### AlN (wurtzite): choosing the biaxial strain in the (10-10) plane to reach a given volume per atom

To find the biaxial strain in the (10-10) plane that gives AlN (wurtzite) a volume per atom of 10.436 Å³ within 0.009 Å³, I ran a series of MEAM calculations with LAMMPS. I could run the calculations only at the following settings: -2.4, -1.6, -0.8 and 0 %.

My first calculation was made at -0.8 % and gave 10.371 Å³.
It is known that stretching a crystal usually gives it more volume. Because the current value was too low, this pointed to 0 % as the next setting, and the run there gave 10.441 Å³.
With this value inside the tolerance, I ended the search, having made two runs.